Finding the pressure that gives Li2Se (antifluorite) the wanted band gap

Task: find the pressure at which the band gap of Li2Se (antifluorite) reaches 3.36 eV, within 0.01 eV. We answer this with r2SCAN+SOC calculations in VASP. The available settings are 0, 2, 4, 6 and 8 GPa. No other values can be used.

At 8 GPa, the first run gives 3.18 eV. Our first run took an end setting. The value came out too low. So we can only move in one direction. We try 6 GPa and get 3.22 eV. A linear estimate from the last two runs gives about −1.0 GPa. The nearest setting available is 0 GPa. There we get 3.35 eV. This lies within the tolerance. The search took three runs.